Candidate by candidate, LDA (VWN) calculations in FLEUR test 10 crystals that contain gallium for a band gap within 0.10 eV of 2.36 eV. The structures come from an earlier relaxation with PBEsol.

The search can draw on the mean atomic mass, known for all candidates and listed below.

```
candidate,mean atomic mass (u)
LiGa2Rh (Heusler),62.3
GaIn2Sb2P (P3m1),95.6
SrCaTaGaO6 (I-4),47.4
Ga2InP3 (I-4m2),57.9
GaInBi2 (R3m),150.6
LuGa2InO6 (R3),52.5
GaSb (zinc blende),95.7
Al2GaN3 (I-4m2),27.6
ZrGa5Co (P4/mmm),71.3
Sc2GaN3 (I4/mmm),33.6
```

In earlier results for crystals that contain gallium, candidates whose mean atomic mass is higher mostly have a band gap that is smaller. This guides which one the search tries. For GaSb, the first candidate, the calculation returns 0.00 eV. To raise the value, we try SrCaTaGaO6, with a mean atomic mass of 47.4 u, which is lower. It returns 4.22 eV. The last two results, joined by a straight line, suggest a mean atomic mass of about 68.7 u. Among those left, ZrGa5Co (71.3 u) fits best. Its result is 0.00 eV. Drawing a straight line through the latest two points, we expect the target at a mean atomic mass of about 57.9 u. Ga2InP3, with 57.9 u, is the nearest choice and returns 1.02 eV. Too low. We turn to LuGa2InO6, whose mean atomic mass is lower at 52.5 u, and obtain 2.40 eV. After five runs, LuGa2InO6 delivers 2.40 eV and meets the target.